### Finding the share of Ga replaced by Al that gives Ga2PN (P4/mmm) a chosen volume per atom

At which share of Ga replaced by Al does the volume per atom of Ga2PN (P4/mmm) reach 12.573 Å³, within 0.080 Å³? Calculations with GAM in VASP 6.6.1 answer this. Calculations can be run only at the settings 0, 25, 50, 75 and 100 %, so the answer has to be taken from among these values.

A first run is made at 25 %. It gives 13.371 Å³. The value is above the target, and a single run does not show which way to go. A second run at 0 % gives 13.828 Å³.

Following a straight line through the last two runs, the target lies near 69 %. The next run uses 75 %, the nearest setting, and gives 12.564 Å³. This is close enough to the target to fall within the tolerance, and the search finishes with three runs.